**Search over biaxial strain in the (010) plane for a target in-plane stress of Be3HgSe2S2 (Pmm2)**

Runs with PBEsol in GPAW were carried out on Be3HgSe2S2 (Pmm2) to find the biaxial strain in the (010) plane that gives an in-plane stress of 3.269 GPa, within 0.300 GPa. Calculations can be carried out only at the following settings: -2, -1, +1 and +2 %.

A first run was made at -2 %, giving -3.271 GPa.
The value obtained so far is too low. Since more stretching needs more tensile stress, the next run is made with +1 %, which gives 1.574 GPa.
The linear estimate based on the last two runs is about +2.0 %. Since +2 % is the nearest available setting, it was chosen, giving 3.089 GPa.
As the target is reached within the tolerance, the search is stopped. Three runs were made in all.